Target: longitudinal speed of sound of 3.094 km/s, tolerance 0.200 km/s. Candidates: 9 crystals of three elements. Method: SevenNet-0+D3(BJ). Program: SevenNet 0.13.0. Calculations are made one candidate at a time.

For each candidate, the mean nearest-neighbour distance from earlier calculations is as follows.

| candidate | mean nearest-neighbour distance (Å) |
|---|---|
| NaLi7F8 (Fm-3m) | 2.0176 |
| MgSiO3 (C2/m) | 1.7037 |
| Zr3HfS8 (P-43m) | 2.5707 |
| ZnCdTe2 (Cm) | 2.6856 |
| ScNbAs2 (P-6m2) | 2.6245 |
| ZnIn2Se4 (Aem2) | 2.5359 |
| CdSe3C (R-3c) | 2.0453 |
| CsPbI3 (cubic perovskite) | 3.4118 |
| YScN2 (P4/mmm) | 2.3499 |

For crystals of three elements, earlier results indicate that mean nearest-neighbour distance and longitudinal speed of sound mostly move in opposite directions: a larger mean nearest-neighbour distance goes with a lower longitudinal speed of sound. This relation is used to select candidates.

Candidate 1: MgSiO3. Calculated longitudinal speed of sound: 8.265 km/s. The value is too high. ZnCdTe2, with its larger mean nearest-neighbour distance of 2.6856 Å, is calculated next and yields 3.191 km/s. This is the crystal that was looked for. No further candidates are examined.